# Determination of the strain along [111] under uniaxial stress at which BaZrO3 (cubic perovskite) attains a specified band gap

The question considered is which strain along [111] under uniaxial stress brings the band gap of BaZrO3 (cubic perovskite) to 3.188 eV, with a tolerance of 0.007 eV. It is answered by PBE calculations in Elk 10.4.9. Prior to these calculations, all structures had been relaxed using LDA. Calculations are available only at the following settings: 0, +0.8, +1.6 and +2.4 %.

At 0 %, the initial calculation yields 3.278 eV. A value that is too high at the outermost setting leaves only one direction open. This was the outcome of the first run, and the search continued with +1.6 %, which gave 3.192 eV. As the result falls within the tolerance, the search is complete.